I ask at which biaxial strain in the (001) plane the strain normal to the plane of Ta2Nb4AsP5 (Imm2) reaches −0.850 %, within 0.200 %, and answer this with PET-OMAD-S calculations in UPET. For this question I was limited to -1.5, -0.75, +0.75 and +1.5 %.

A first calculation at −1.5 % results in 1.624 %. At this point my result was too high. It is known that a crystal that is stretched in a plane usually gets thinner across it, so the next setting I chose was +0.75 %, and it yielded −0.769 %. This matches the target of −0.850 % within the tolerance, so I stopped the search after two runs.